**Search among crystals that contain iodine for a target effective electron mass**

The search covers 10 crystals that contain iodine. Effective electron mass is calculated successively with LAK in VASP 6.6.1 until a value within 0.01 mₑ of 0.27 mₑ is found. Crystal structures were relaxed with r2SCAN before these calculations.

Earlier calculations give the following band gap for each candidate.

```json
[
  {"candidate": "CsGeI3", "structure": "P4/mbm", "band gap (eV)": 0.5},
  {"candidate": "CsPbI3", "structure": "P4/mbm", "band gap (eV)": 2.0},
  {"candidate": "K3I2Cl", "structure": "P-3m1", "band gap (eV)": 4.3},
  {"candidate": "Cs3SbAsI9", "structure": "P3m1", "band gap (eV)": 1.6},
  {"candidate": "SnP2H5CI3", "structure": "Amm2", "band gap (eV)": 1.5},
  {"candidate": "TlPbI3", "structure": "Cmcm", "band gap (eV)": 2.7},
  {"candidate": "CsRbSnI5Br", "structure": "Imm2", "band gap (eV)": 0.7},
  {"candidate": "PbP2H5CI3", "structure": "Amm2", "band gap (eV)": 1.3},
  {"candidate": "Cs3As2I9", "structure": "P-3m1", "band gap (eV)": 1.6},
  {"candidate": "K3MoI6", "structure": "Fm-3m", "band gap (eV)": 2.3}
]
```

For crystals that contain iodine, earlier results indicate that the effective electron mass is mostly larger where the band gap is larger. Candidates are selected accordingly.

1. The search starts with K3MoI6, which gives 0.58 mₑ.
2. The value is too high. CsGeI3, whose band gap is smaller at 0.5 eV, is calculated next and gives 0.10 mₑ.
3. Fitting a straight line to the last two points gives a band gap of about 1.1 eV. PbP2H5CI3, at 1.3 eV, is the nearest match left. It yields 0.33 mₑ.
4. The result exceeds the target. The next choice, CsRbSnI5Br, has a smaller band gap of 0.7 eV and gives 0.27 mₑ.

This is the crystal being searched for, and the search ends.